Calculations with PBEsol in Quantum ESPRESSO 7.5 were used to determine the biaxial strain in the (110) plane at which BAs (zinc blende) attains a Debye temperature of 677.37 K, within 1.00 K. Only the settings -1.2, 0, +1.2 and +2.4 % are accessible in the present set of runs.

Our initial setting of −1.2 % gives 686.41 K. 0 % was tried next, because the first run, made at the end of the range of settings, gave a value that was too high and left candidates on one side only. It gave 677.92 K. Since this result is within the tolerance, no further runs were needed. In total, the search took two runs.